Calculations with PET-OMat-S in UPET are made for one candidate at a time to find which of 15 crystals of space group I-42m has an elastic constant C11 of 85.30 GPa to within 10.00 GPa.

Table of mean nearest-neighbour distances for all candidates, taken from earlier calculations:

```
candidate	mean nearest-neighbour distance (Å)
Co4PtRuSi6	2.328
Re3P	2.422
Cu3SbTe4	2.615
NaAlHg2S4	2.413
ZnGa2SnN4	2.006
Zn2AlAuTe4	2.677
MgGa2Se4	2.484
Na3BiO4	2.156
Zr2HfNbO8	2.063
NaZn2AlTe4	2.706
Al2GaBN4	1.735
Li2CdGeTe4	2.692
TaCu3Se4	2.435
CoCu2PbSe4	2.419
Ag3AsSe4	2.513
```

Earlier results for crystals of space group I-42m show that those with a larger mean nearest-neighbour distance mostly have a lower elastic constant C11. This guides the choice of candidates. The first candidate is Re3P. Its elastic constant C11 comes out as 440.84 GPa. The value exceeds the target. Next is NaZn2AlTe4, which has a larger mean nearest-neighbour distance (2.706 Å). Result: 46.47 GPa. Fitting a straight line to the last two results gives a mean nearest-neighbour distance near 2.678 Å. Zn2AlAuTe4, with 2.677 Å, is closest among those left and returns 61.62 GPa. The value falls short of the target. Next is Cu3SbTe4, which has a smaller mean nearest-neighbour distance (2.615 Å). Result: 64.78 GPa. Since the result is below target, Ag3AsSe4 is chosen for its smaller mean nearest-neighbour distance of 2.513 Å. It gives 54.31 GPa. The value for Ag3AsSe4 went the wrong way, which shows that mean nearest-neighbour distance is not all that counts. The search proceeds. Since the result is below target, TaCu3Se4 is chosen for its smaller mean nearest-neighbour distance of 2.435 Å. It gives 80.40 GPa. The search ends here with this crystal. Total: six runs.